The task is to identify which of 12 crystals that contain magnesium has a longitudinal speed of sound of 4.4 km/s, within 0.1 km/s. The longitudinal speed of sound is calculated with SevenNet-l3i5 in SevenNet, one candidate at a time. The candidates are listed below together with their mean atomic mass, which is known beforehand.

| candidate | mean atomic mass (u) |
|---|---|
| LaLuMgGe2 (Cmmm) | 97 |
| Mg4SiSnO8 (P3m1) | 27 |
| Sr2MgB2S6 (C2/m) | 38 |
| MgCuO2 (Cm) | 30 |
| MgScGaO4 (R3m) | 29 |
| MgAl4CuO8 (F-43m) | 23 |
| LiMg2In2Ni3 (P-4m2) | 58 |
| Mg4ZnCdO6 (Cm) | 31 |
| MgZnCd2Hg2O6 (Cm) | 68 |
| MgZn3Ge4O12 (C2) | 35 |
| MgSnO3 (R32) | 38 |
| Ba3MgP2O (P4/mmm) | 73 |

For crystals that contain magnesium, earlier results indicate that the longitudinal speed of sound is mostly lower where the mean atomic mass is higher. This trend is used to choose the next candidate.

The first calculation, for MgAl4CuO8, gives 8.5 km/s. Since the result is too high, the search moves to a higher mean atomic mass. The candidate LaLuMgGe2, whose mean atomic mass is 97 u, gives 4.0 km/s. As the result falls short of the target, the next candidate should have a lower mean atomic mass. Ba3MgP2O, at 73 u, is chosen and yields 3.8 km/s. Contrary to expectation, the result for Ba3MgP2O moves away from the target. Since the mean atomic mass does not account for everything, the search is continued. Since the result is too low, the search moves to a lower mean atomic mass. The candidate MgZnCd2Hg2O6, whose mean atomic mass is 68 u, gives 4.2 km/s. The last two results, joined by a straight line, point to a mean atomic mass of about 66 u. Calculation for the nearest remaining candidate, LiMg2In2Ni3 with 58 u, returns 4.4 km/s. This crystal therefore meets the target of 4.4 km/s, and the search concludes after five runs.